The question was which of 10 crystals that contain chromium had a Drude plasma energy of 3.03 eV, within 0.10 eV. We calculated the Drude plasma energy one candidate at a time, with PBE in VASP 6.6.1. The Fermi velocity of every candidate was already known from earlier calculations. Here they are.

| candidate | structure | mean Fermi velocity (×10⁵ m/s) |
|---|---|---|
| NbCrCN | P3m1 | 2.582 |
| CrWN2 | P3m1 | 2.691 |
| NbCrCN | R3m | 4.010 |
| TiCrCN | P4/mmm | 3.029 |
| ZrCrN2 | P4/mmm | 5.528 |
| TiCrC | R3m | 2.288 |
| TiCrC | P3m1 | 1.750 |
| HfCrC2 | R-3m | 2.905 |
| CrMoC | P3m1 | 4.162 |
| TiCrCN | R3m | 2.779 |

The choice followed earlier results for crystals that contain chromium. In these, the Drude plasma energy was mostly higher where the Fermi velocity was higher.

A first calculation on NbCrCN (R3m) gave a Drude plasma energy of 4.23 eV. Too high. The next candidate needed a lower Fermi velocity. CrWN2 had 2.691 ×10⁵ m/s and gave 2.97 eV. The crystal matched the target. We stopped here.